# Finding the shear strain between [001] and [010] that gives Si8GeSnC10 (Pm) a chosen band gap

We want to find the shear strain between [001] and [010] at which Si8GeSnC10 (Pm) has a band gap of 1.925 eV, give or take 0.005 eV. To find it, we run GFN1-xTB calculations in tblite. The available settings are limited to 0, +1.8, +3.6 and +5.4 %.

We start at 0 % and get 2.015 eV. The first run already used a setting at one end of the range, and its result came out too high. That leaves only the settings on one side, so the next run uses +3.6 %, which gives 1.975 eV. The last step went the right way but not far enough, so we go on to +5.4 %. It gives 1.925 eV. That is within the tolerance, so the search ends here.